**Finding the biaxial strain in the (001) plane that gives Ti2N (rutile) a chosen volume per atom**

We seek the biaxial strain in the (001) plane at which Ti2N (rutile) has a volume per atom of 12.478 Å³, to within 0.010 Å³. The answer comes from GFN1-xTB calculations run in tblite. The accessible settings are limited to -1, -0.5, 0, +0.5 and +1 %.

At −0.5 %, the first calculation gives 12.271 Å³. The value so far is too low. It is known that stretching a crystal usually gives it more volume. The next run therefore uses 0 %, which gives 12.336 Å³. A linear estimate from the last two results points to about +1.09 %. The closest setting that can be used is +1 %. It yields 12.473 Å³. This result is within the tolerance. No further run is needed.